# Finding the biaxial strain in the (010) plane that gives V2FeCuO7 (C2) a wanted volume per atom

For V2FeCuO7 (C2), we look for the biaxial strain in the (010) plane that brings the volume per atom to 11.83 Å³, within 0.01 Å³. Each setting is calculated with PBEsol, using VASP. Possible runs are restricted to the settings 0, +0.8, +1.6 and +2.4 %.

A first calculation at 0 % gives 11.69 Å³. The value so far is too low. Since stretching a crystal usually gives it more volume, the next setting should lie on the side that corrects this, so the next run uses +1.6 %. It gives 11.83 Å³. Since this lies within the tolerance, the setting is accepted and the search ends.